**Finding the strain along [0001] under uniaxial stress that gives V2GaN (P6_3/mmc) a chosen volume per atom**

For V2GaN (P6_3/mmc), we look for the strain along [0001] under uniaxial stress that gives a volume per atom of 11.456 Å³ within 0.005 Å³. The volume per atom is calculated with PBEsol, using SIESTA 5.4.2. Runs can be done at -2, -1, 0, +1 and +2 %, and at no other setting.

The first setting tried is +2 %, which gives 11.536 Å³.

At this point the result is too high. It is known that stretching a crystal usually gives it more volume. Applying this, the next setting is 0 %, and the run gives 11.481 Å³.

A linear estimate from the last two runs puts the target near -0.9 %. We use the closest available setting, -1 %. It gives 11.454 Å³.

The result meets the target of 11.456 Å³ within the tolerance. The search stops here.

Here are all the runs from the steps above, in the order in which they were made.

| strain (%) | volume per atom (Å³) |
|---|---|
| 2 | 11.536 |
| 0 | 11.481 |
| -1 | 11.454 |